**The strain along [0001] under uniaxial stress at which GaCuPCl (R3m) attains a specified band gap**

For GaCuPCl (R3m), the question is which strain along [0001] under uniaxial stress yields a band gap of 1.318 eV, within 0.009 eV. The answer is sought through PBE calculations performed with VASP 6.6.1. The runs were restricted to 0, +1.5, +3 and +4.5 %, and no other settings can be evaluated.

The first run, at +1.5 %, gives 1.268 eV. This is too low. As a single run does not show which direction to take, a second run is made at +4.5 %. It gives 1.140 eV.

A linear estimate from the last two results places the target near +0.3 %. At 0 %, the closest setting available, the value is 1.323 eV. With this result inside the tolerance, the search stops.